The question was at which biaxial strain in the (10-10) plane the density of Co4Si3Ge (R3) reaches 7.52 g/cm³, within 0.02 g/cm³. It was answered by calculations with PBEsol in VASP. No runs can be made at settings other than -3, -2, -1 and 0 %.

A value of 7.57 g/cm³ was obtained from the first run, at -1 %.

Because the result so far was too high and stretching a crystal usually lowers its density, 0 % was chosen next. It gave 7.48 g/cm³.

No setting was found that meets the tolerance. The target of 7.52 g/cm³ lies between the results for the neighbouring settings -1 % and 0 %, but neither is close enough. The closest is 0 %, with 7.48 g/cm³. A straight line between the two results reaches the target at about -0.4 %.